We search for the share of In replaced by B that brings the band gap of InAlN2 (Cm) to 1.403 eV, within 0.200 eV, using PBEsol calculations in GPAW. Only the settings 0, 33.3, 66.7 and 100 % are accessible to the calculations.

The first run, at 100 %, gives 4.776 eV.

With the value of the first run too high at the extreme setting, the search can proceed in one direction only. It continues with 66.7 %, giving 3.154 eV.

A straight line through the two latest results meets the target near 31 %, so 33.3 % is run next. It gives 2.286 eV.

The change went the right way but fell short, so the next run is at 0 %, giving 1.478 eV.

This lies within the tolerance, and the search is complete.